**Minimum optical phonon frequency as a selection criterion for crystals of space group R3m**

Candidates are drawn from 12 crystals of space group R3m, and for each in turn the minimum optical phonon frequency is calculated with SevenNet-l3i5 in SevenNet. The aim is a value of 113.0 cm⁻¹, within 3.0 cm⁻¹.

The following table gives, for each candidate, the bulk modulus as found in earlier calculations.

```
candidate    bulk modulus (GPa)
AlGaIn2Sb4                 35.4
Zn5Hg2TeS6                 57.8
MgZn3SnO6                 129.1
GaHgSbTe                   31.4
Al5Sb4As                   50.6
AlGa4AsP4                  71.5
Mo4SeS7                    67.2
AlIn4N5                   134.9
Tl3BiSe3                   10.7
TiMoC                     189.7
AlInBiAs                   40.7
MgScGa3CdO8               150.8
```

For crystals of space group R3m, earlier calculations indicate that the minimum optical phonon frequency is mostly higher where the bulk modulus is higher. The selection of candidates follows this trend.

Starting with Zn5Hg2TeS6, one obtains 19.5 cm⁻¹. The result falls short of the target. The next candidate is therefore MgScGa3CdO8, whose bulk modulus is higher at 150.8 GPa, and it yields 111.4 cm⁻¹. That result is within the tolerance, and this crystal is therefore the one sought.